### Biaxial strain in the (001) plane as a control parameter for the band gap of Ta2O5 (Cmmm)

The question is at which biaxial strain in the (001) plane the band gap of Ta2O5 (Cmmm) reaches 2.09 eV, within 0.01 eV. We answer it with PBE calculations in VASP. Keep in mind that calculations are possible at -3, -1.5, 0, +1.5 and +3 % and at no other settings.

Run 1 is made at 0 %. Result: 2.16 eV.

The result lies above the target. Since one run gives no direction, we probe at -3 % and get 2.21 eV.

The last two runs, joined by a straight line, point to roughly +4.2 %. At +3 %, the nearest setting available, the result is 2.09 eV.

Since this value is within the tolerance, we stop here, after three runs.